The task is to find the biaxial strain in its plane at which the mean nearest-neighbour distance of GaSe (single layer) reaches 2.457 Å, within 0.001 Å. SCAN calculations in VASP 6.6.1 provide the answer. We can run calculations only at 0, +0.75, +1.5 and +2.25 %.

The search begins at 0 %, which gives 2.448 Å. The current result is too low, and stretching a crystal usually moves its atoms apart. The search therefore tries +0.75 % next and obtains 2.453 Å. The straight line through the two latest runs hits the target at about +1.35 %. We take +1.5 %, the nearest setting, and obtain 2.457 Å. The result lies within the tolerance, which ends the search after three runs.

The table below gives the full sequence of runs, in the order in which we made them.

```
strain (%),mean nearest-neighbour distance (Å)
0,2.448
0.75,2.453
1.5,2.457
```